The task: find, among 10 crystals of space group Pnma that contain tellurium, a crystal whose density is 7.5 g/cm³, within 0.1 g/cm³. Each candidate gets its own PBEsol calculation in VASP 6.6.1.

The table lists the mean atomic mass of each candidate, which we already know.

```
candidate,mean atomic mass (u)
CsTeCN,72
LaAsTe,114
Rb2Te,100
TeO3,44
AlInTe2,99
Cs2Te,131
CaZrTe3,103
CuBiTe2,132
BiSbTe3,143
LiHgTe,112
```

Earlier results on crystals of space group Pnma that contain tellurium point to a trend: where the mean atomic mass is higher, the density is mostly higher. This trend guides the choice.

Our first choice, LaAsTe, yields 6.9 g/cm³. That is too low, so we turn to a crystal with a higher mean atomic mass: CuBiTe2, with 132 u. It gives 7.5 g/cm³. This is the crystal we are looking for, so the search stops here.